### Worked example: choosing from crystals that contain nickel by Drude plasma energy

Worked exercise: from a list of 11 crystals that contain nickel, identify one with a Drude plasma energy of 4.69 eV, give or take 0.09 eV. The calculations use PBEsol in VASP 6.6.1 and are done one by one.

The following table lists the Fermi velocity of the candidates, as found in earlier calculations.

```
candidate,mean Fermi velocity (×10⁵ m/s)
NiRu2 (fluorite),3.519
FeNi2Pt (Cmmm),2.725
Al2NiPt (P4/mmm),7.584
FeNi2Pt (R-3m),3.249
FeNi2Pt (Pmmm),2.613
MnFeCoNi (Pmm2),2.260
NiCu2Ag (I4/mmm),5.795
Ni3Sn (I4/mmm),4.036
NiIrRu2 (P-6m2),4.017
MnNiPt (P3m1),3.031
VNiSi (half-Heusler),1.451
```

For crystals that contain nickel, earlier results indicate that the Drude plasma energy is mostly higher where the Fermi velocity is higher. We let this steer the search. Take FeNi2Pt (R-3m) first. Its calculated Drude plasma energy is 6.29 eV. That is too high, so we turn to a crystal with a lower Fermi velocity: VNiSi, whose Fermi velocity is 1.451 ×10⁵ m/s. It gives 2.92 eV. Drawing a straight line through the two most recent results, we expect the target near a Fermi velocity of 2.395 ×10⁵ m/s. The closest remaining candidate is MnFeCoNi, at 2.260 ×10⁵ m/s, which yields 4.71 eV. This crystal is therefore the one we wanted, found after three runs.